The task: find, among 10 crystals of two elements, one with a phonon-limited resistivity at 300 K of 8.5 μΩ cm, to within 2.0 μΩ cm. Each candidate is calculated separately with PBEsol in the unnamed code. Here is the Drude plasma energy for each candidate, taken from earlier calculations.

| candidate | structure | Drude plasma energy (eV) |
|---|---|---|
| Sc2O | I4_1/amd | 3.0 |
| Ni2Si | I4/mmm | 6.7 |
| LaCu5 | P6/mmm | 4.9 |
| Cu3Si | I4/mmm | 7.1 |
| MoGe2 | I4/mmm | 2.5 |
| InCu2 | cubic Laves | 6.4 |
| Ti2Ga | P6_3/mmc | 3.6 |
| ScAl3 | Cu3Au type | 5.8 |
| Nb3W | Fm-3m | 8.7 |
| Ag3Pt | Cu3Au type | 7.1 |

For crystals of two elements, a higher Drude plasma energy mostly means a lower phonon-limited resistivity at 300 K. We use this to choose the next candidate. The first candidate is Ti2Ga. Its phonon-limited resistivity at 300 K comes out at 60.6 μΩ cm. This is too high. So the next crystal should have a higher Drude plasma energy. We take Cu3Si, with Drude plasma energy 7.1 eV. It gives 5.8 μΩ cm. Too low. We move to a lower Drude plasma energy and pick Ni2Si, whose Drude plasma energy is 6.7 eV. This gives 5.1 μΩ cm. Ni2Si breaks the rule of thumb. Its result moved away from the target. Clearly Drude plasma energy is not the only factor. We go on. Since the result is too low, we choose a crystal with a lower Drude plasma energy. This is InCu2, at 6.4 eV. Its result is 7.1 μΩ cm. So this is the crystal we were looking for.